This search looks for the biaxial strain in the (0001) plane that gives Al3Sb2N (P3m1) a mean nearest-neighbour distance of 2.2903 Å, allowing 0.0009 Å. All runs are done in CP2K with PBE. Runs are possible only at the following settings: -3.6, -2.4, -1.2 and 0 %.

A first calculation at 0 % gives 2.3055 Å. With the result too high, the search turns to the side indicated by physics: stretching a crystal usually moves its atoms apart. Accordingly, −2.4 % is run next and returns 2.2919 Å.

Still short of the target, so the setting is pushed further to −3.6 %. Result: 2.2875 Å. The target of 2.2903 Å lies between the results for −3.6 % and −2.4 %, two neighbouring settings, but neither result is within the tolerance. The search ends without a match. The closest result is 2.2919 Å, from −2.4 %. A straight line between the two results reaches 2.2903 Å at about −2.8 %.